# Tuning the strain normal to the plane of Al2GaInO6 (R3) by biaxial strain in the (0001) plane

The aim was to find the biaxial strain in the (0001) plane at which Al2GaInO6 (R3) has a strain normal to the plane of -0.6 %, to within 0.1 %, using PBEsol calculations in VASP 6.6.1. Calculations are available only at -1.5, -0.75, +0.75 and +1.5 %, so the answer is limited to these settings.

A first calculation at -0.75 % yields 0.5 %. It is known that a crystal that is stretched in a plane usually gets thinner across it. As the value so far is too high, the search turned to +1.5 %, where the result was -1.0 %. A straight line through the last two runs reaches the target at about +0.90 %. The nearest available setting is +0.75 %, which gives -0.5 %. This is within the tolerance, which ends the search after three runs.